At which biaxial strain in the (001) plane does the volume per atom of K3Sb (Fm-3m) come to 37.60 Å³, within 0.03 Å³? This is determined below with r2SCAN in VASP 6.6.1. The settings considered here are restricted to -3, -2, -1 and 0 %.

A first calculation at 0 % gives 37.80 Å³. It is known that stretching a crystal usually gives it more volume. With the current value too high, the calculation was therefore repeated at -2 %, which yielded 37.40 Å³. A straight line through the last two runs reaches the target at about -1.0 %. The nearest available setting, -1 %, gives 37.60 Å³. The result is therefore sufficiently close to the target of 37.60 Å³, and no further runs were needed.